**Matching a required density of states near the Fermi level within crystals of space group P6_3/mmc**

Among 8 crystals of space group P6_3/mmc, one with a density of states near the Fermi level of 0.70 states/eV per atom (tolerance 0.02 states/eV per atom) is sought. The density of states near the Fermi level is calculated candidate by candidate using BLYP in Quantum ESPRESSO. The candidates and their mean nearest-neighbour distance, taken from earlier calculations, are shown below.

| candidate | mean nearest-neighbour distance (Å) |
|---|---|
| NbMoN2 | 2.2356 |
| AlC | 2.0227 |
| V2GeC | 2.2178 |
| TiMoN2 | 2.1814 |
| TaC | 2.1642 |
| NbC | 2.1670 |
| VC | 2.0208 |
| TaMoN2 | 2.2285 |

Candidates are picked using a trend seen in earlier results for crystals of space group P6_3/mmc, where a larger mean nearest-neighbour distance mostly goes with a lower density of states near the Fermi level.

1. The first candidate is NbC, with a density of states near the Fermi level of 0.48 states/eV per atom.
2. The value is below the target. The next candidate has a smaller mean nearest-neighbour distance: AlC, at 2.0227 Å, which gives 0.57 states/eV per atom.
3. The result falls short of the target, so a crystal with a smaller mean nearest-neighbour distance is needed. VC, with 2.0208 Å, gives 0.72 states/eV per atom.

This is the crystal that matches 0.70 states/eV per atom, so the search finishes here.